**Band gap across crystals of three elements: finding a crystal with a set value**

The task is to find, among 13 crystals of three elements, a crystal whose band gap is 3.683 eV within 0.100 eV. Each candidate is computed in turn with PW91 in ABINIT. The crystal structures used here had previously been relaxed with PBEsol.

We start from the mean atomic mass, which is known for all candidates:

| candidate | structure | mean atomic mass (u) |
|---|---|---|
| Hg2SeS | P3m1 | 128.05 |
| ZnPbTe2 | P-4m2 | 131.94 |
| Ti2SnO6 | C222 | 34.49 |
| YTaO4 | P-4m2 | 55.64 |
| MnCuO2 | C2/m | 37.62 |
| ZnSnO3 | R3c | 46.42 |
| HfWO5 | Pmc2_1 | 63.19 |
| Zr2PbO3 | P-6m2 | 72.94 |
| AlInO3 | P6_3/mmc | 37.96 |
| Y3GaO6 | R3 | 43.24 |
| TaNbW4 | Cmmm | 168.20 |
| GePb3C2 | P3m1 | 119.71 |
| Hf8Si7Ge | C2/m | 106.07 |

Here we rely on earlier results for crystals of three elements, in which a higher mean atomic mass mostly goes together with a smaller band gap. A first calculation on ZnSnO3 returns 1.290 eV. As the value falls short of the target, the next candidate should have a lower mean atomic mass. This is Ti2SnO6, at 34.49 u, which gives 3.617 eV. With this crystal the search ends after two runs.